Using PBEsol in VASP 6.6.1, we looked for the strain along [110] under uniaxial stress at which the volume per atom of LiPb (CsCl type) comes to 21.19 Å³, allowing a deviation of 0.02 Å³. The available runs are restricted to -3.6, -2.4, -1.2 and 0 %, and intermediate settings were not computed.

The first run, at 0 %, gives 21.52 Å³. The value so far is too high, and since stretching a crystal usually gives it more volume, the next run moved to -2.4 %, which gave 21.31 Å³. From a straight line through the two latest points, the target should lie at about -3.8 %. The closest setting, -3.6 %, gives 21.19 Å³. This is within the tolerance, which ends the search after three runs.